Here we ask which of 9 crystals of space group Fm-3m comes within 0.010 mₑ of an effective electron mass of 0.507 mₑ. Calculations with LDA in GPAW are run for one candidate after another. For each candidate, the band gap is already known from earlier calculations. The values are collected in the following table.

| candidate | band gap (eV) |
|---|---|
| ZrTiGe2O6 | 1.721 |
| K2TeCl6 | 2.120 |
| KTi2BiO6 | 1.516 |
| Li6MgCl8 | 6.052 |
| Mg2FeH6 | 1.792 |
| ScTaSn2O6 | 1.787 |
| Cs2TlBiF6 | 2.288 |
| Cs2InBiF6 | 1.425 |
| Ca2ScTaO6 | 3.119 |

We can use what earlier results tell us about crystals of space group Fm-3m. In these, the ones with a larger band gap mostly also have a larger effective electron mass, and this steers the search. Starting with Cs2InBiF6, we find an effective electron mass of 0.359 mₑ. The result is below the target. We therefore move to a larger band gap and try Cs2TlBiF6 (2.288 eV), which gives 0.412 mₑ. The value lies below the target, so we turn to Ca2ScTaO6, whose band gap of 3.119 eV is larger. It comes out at 0.512 mₑ. That makes this crystal the one we wanted, and the search is done.